To answer at which share of N replaced by P the lattice parameter a of RbTiCuN2 (P-4m2) reaches 3.72 Å within 0.02 Å, runs with MACE-MPA-0 in MACE 0.3.16 are carried out. Only the settings 0, 25, 50 and 100 % were available for the runs.

First, 100 % is tried, giving 4.09 Å. A value that is too high at an end of the range leaves just one direction to go. So the search moves to 25 %. This run gives 3.73 Å. With this value inside the tolerance, the search is complete after two runs.